This protocol describes a search for the biaxial strain in the (0001) plane at which the volume per atom of TiSe (NiAs type) equals 16.62 Å³ within 0.05 Å³. All runs use PBEsol in the unnamed plane-wave code. In this protocol, the allowed settings are fixed to -2.4, -1.2, 0, +1.2 and +2.4 %. Intermediate settings cannot be run.

Run 1 is made at 0 %. Result: 16.49 Å³. Known from physics: stretching a crystal usually gives it more volume. With the current value too low, the search moves to +1.2 % and obtains 16.74 Å³. The target of 16.62 Å³ is enclosed by the results for 0 % and +1.2 %, two neighbouring settings, but the tolerance is met by neither. The nearer result belongs to +1.2 % and is 16.74 Å³. If one joins the two results by a straight line, it crosses the target at about +0.6 %.